Which biaxial strain in the (0001) plane gives BN (P6_3/mmc) the wanted in-plane stress

At what biaxial strain in the (0001) plane does the in-plane stress of BN (P6_3/mmc) reach −30.134 GPa, within 3.000 GPa? Calculations with LDA in SIESTA answer the question. The calculations could be run only at -2.4, -1.2, +1.2 and +2.4 %.

We start at −1.2 %. The result is −14.979 GPa.

The result is too high. Basic physics says that more stretching needs more tensile stress. This makes −2.4 % the sensible next setting. It returns −31.823 GPa.

That counts as a match for −30.134 GPa. The search stops after two runs.